Sought: the share of S replaced by Te that gives CdS (wurtzite) a density of 4.8 g/cm³, within 0.1 g/cm³. All runs were made with PBEsol in VASP 6.6.1. No settings other than 0, 25, 50, 75 and 100 % were considered in the calculations.

First, a run at 50 % is performed, giving 5.5 g/cm³.

The value is too high. Since one run does not show which way to go, a second run is made at 100 %. It gives 5.8 g/cm³.

The last step moved away from the target. A run at 25 %, on the other side, gives 5.2 g/cm³.

The last step did not go far enough, although in the right direction. The next run is made at 0 %, yielding 4.8 g/cm³.

The deviation from the target is within the tolerance. The search was therefore closed.